The aim was to find the pressure at which the band gap of NaMnPO4 (Pnma) came to 2.781 eV, within 0.008 eV. The runs used r2SCAN+rVV10 in the unnamed code. Only a fixed set of settings was available for the simulations: 0, 3, 6, 9 and 12 GPa.

Starting at 0 GPa, the calculation returned 2.864 eV.
Since the first run, at one end of the settings, had landed too high, the remaining candidates all lay on one side of it. The calculation at 6 GPa followed and returned 2.848 eV.
The result moved toward the target without reaching it, so the search continued to 9 GPa, which gave 2.777 eV.
That settled it. The result lay within the tolerance, and three runs had been enough.
An interpolation between the runs put the exact value of 2.781 eV at about 8.83 GPa.

The table below lists every run described above, in the order in which it was made.

```
pressure (GPa)	band gap (eV)
0	2.864
6	2.848
9	2.777
```